Calculations with HSE06 in VASP were run on 9 crystals of three elements, one at a time, to find one whose minimum direct gap reached 4.9 eV within 0.1 eV. Before these runs, the structures had been relaxed using PBEsol. Listed below is the mean atomic mass of each candidate, known in advance.

| candidate | mean atomic mass (u) |
|---|---|
| AgAuI2 (R3m) | 140 |
| AlBN2 (Pmc2_1) | 16 |
| TiSiO4 (P6_3mc) | 23 |
| KNaI2 (R-3m) | 79 |
| KNa2Cl3 (Immm) | 32 |
| Sr3Hf2O7 (I4/mmm) | 61 |
| PbSe2O5 (P2_1/c) | 56 |
| La5YO9 (R3) | 62 |
| Ti2GeO6 (C2) | 29 |

For crystals of three elements, earlier results showed mean atomic mass and minimum direct gap moving in opposite directions: where the mean atomic mass was higher, the minimum direct gap was mostly smaller. The candidates were chosen accordingly. The first crystal calculated was KNa2Cl3, with a result of 6.4 eV. Since the value was too high, the next candidate needed a higher mean atomic mass. La5YO9, at 62 u, was run and gave 5.5 eV. A linear estimate gave a mean atomic mass of about 82 u for the target. Among the remaining crystals, KNaI2 (79 u) came nearest. It gave 4.9 eV. The value fell within the tolerance, so the search ended with this crystal.